**Finding the biaxial strain in the (0001) plane that gives LiTa2AgO6 (R3) a chosen minimum direct gap**

We want to know at which biaxial strain in the (0001) plane the minimum direct gap of LiTa2AgO6 (R3) reaches 2.409 eV, within 0.007 eV. We answer this with PBE calculations in Quantum ESPRESSO. Runs are available at -3, -2, -1 and 0 % and at no other settings.

Starting at -3 %, we get a result of 2.281 eV. With the starting setting at the edge of what is available and its result below the target, the search can only proceed in one direction. It moves to -2 %, where the calculation returns 2.321 eV. Drawing a straight line through the last two points puts the target near +0.2 %. We run the closest available setting, 0 %, and obtain 2.413 eV. With this result inside the tolerance, we stop after three runs.